## Controlling the minimum direct gap of MgZn2O3 (P6_3mc) with the biaxial strain in the (10-10) plane

The task is to find the biaxial strain in the (10-10) plane that gives MgZn2O3 (P6_3mc) a minimum direct gap of 1.264 eV within 0.009 eV. Each run is a PBE calculation in VASP 6.6.1. Runs are restricted to the following settings: 0, +1, +2 and +3 %.

Starting at 0 %, the result is 1.323 eV. The opening run was at the limit of the settings and gave too high a value. All other settings are therefore on the same side, and +1 % came next. It returned 1.264 eV. The value is acceptably close to 1.264 eV, so no further runs are needed.